## The share of Pt replaced by Pd needed for a set lattice parameter c of Pt2Mo (Immm)

Runs with r2SCAN in VASP 6.6.1 are to find the share of Pt replaced by Pd at which the lattice parameter c of Pt2Mo (Immm) is 2.7642 Å, within 0.0007 Å. Only 0, 37.5, 62.5, 87.5 and 100 % are available as settings.

Beginning at 62.5 %: 2.7581 Å. The value is below target. One run does not show which way to go, so 100 % is tried next, giving 2.7450 Å. A straight line through the last two runs reaches the target near 45 %. The nearest available setting is 37.5 %, which gives 2.7623 Å. Still short of the target. Continuing to 0 % gives 2.7641 Å. That meets the target of 2.7642 Å within tolerance after four runs. Search complete.